# A search over biaxial strain in its plane for a chosen film height of ReMoS4 (single layer)

To find the biaxial strain in its plane at which ReMoS4 (single layer) had a film height of 3.285 Å, within 0.010 Å, a series of r2SCAN+SOC calculations was run in the unnamed plane-wave code. Only the settings -3, -1.5, 0, +1.5 and +3 % were available for the runs.

The first run, at -1.5 %, gave 3.254 Å. The value lay below the target, but one run did not indicate the direction of change. A second run at -3 % gave 3.312 Å. For -3 % and -1.5 %, two neighbouring settings, the results enclosed the target of 3.285 Å without either coming within the tolerance. I therefore recorded -3 % as the closest, with 3.312 Å. Along a straight line between the two results, the target was reached at about -2.3 %.